We look among 9 crystals that contain antimony for a density of states at the Fermi level of 0.31 states/eV per atom, within 0.01 states/eV per atom. The density of states at the Fermi level is computed for a single candidate at a time, using r2SCAN in the unnamed plane-wave code. The crystal structures were relaxed beforehand with a different method, PBEsol. The table below gives the mean atomic mass of each candidate, which is known in advance.

| candidate | structure | mean atomic mass (u) |
|---|---|---|
| Ba2VSbO6 | Pm | 54.34 |
| Sr2Mn2ZnSb3 | I4mm | 89.47 |
| Gd2GaAu2Sb | P-6m2 | 149.99 |
| CrSbO3 | P4mm | 44.35 |
| In4Sb3I3 | P2/m | 120.53 |
| CoSbO3 | P4mm | 45.74 |
| NiSbO3 | P4mm | 45.69 |
| VPb2SbO6 | P4/mmm | 68.31 |
| InBSbN | P3m1 | 65.35 |

Earlier results for crystals that contain antimony show a pattern. Those with a higher mean atomic mass mostly have a higher density of states at the Fermi level. This guides the choice of the next candidate. First up is Gd2GaAu2Sb, with a density of states at the Fermi level of 0.46 states/eV per atom. Too high. In4Sb3I3 has a lower mean atomic mass, namely 120.53 u, so it comes next. It gives 0.30 states/eV per atom. That matches the target of 0.31 states/eV per atom. The search ends here, after two runs.